It is to be determined at which pressure the lattice parameter a of BaSrTi2O6 (Pm) reaches 3.9530 Å, within 0.0040 Å. This is answered by calculations with PBE in GPAW. Runs are possible at the following settings only: 0, 2, 4 and 6 GPa.

The search is started at 2 GPa, where 4.0030 Å is found. The next setting is 4 GPa, since the value so far is too high and pressure usually shortens the lattice parameters. The run with 4 GPa returns 3.9771 Å. A linear estimate places the target at about 5.9 GPa. Since 6 GPa is the nearest setting available, the next run is made there, with a result of 3.9552 Å. The target is thereby met within the tolerance, so no further runs are made.